The goal is the biaxial strain in the (0001) plane that brings the band gap of Sb2Te3 (R-3m) to 0.355 eV, within 0.002 eV. We calculate with r2SCAN+D3(BJ) in VASP 6.6.1. A run is possible at -2, -1, 0, +1 and +2 %, and at no setting in between or beyond.

A first run at 0 % returns 0.287 eV.

Since the value is too low and one run gives no direction, the next run goes to +2 %. It returns 0.145 eV.

A straight line through the last two runs reaches the target at about -1.0 %. The nearest available setting is -1 %, which gives 0.350 eV.

The value moves toward the target without reaching it. We continue to -2 % and obtain 0.359 eV.

Between -2 % and -1 % the result passes the target of 0.355 eV, but both values stay outside the tolerance and no further setting is available. The best result is 0.359 eV, at -2 %. A straight line through the two results reaches the target at about -1.6 %.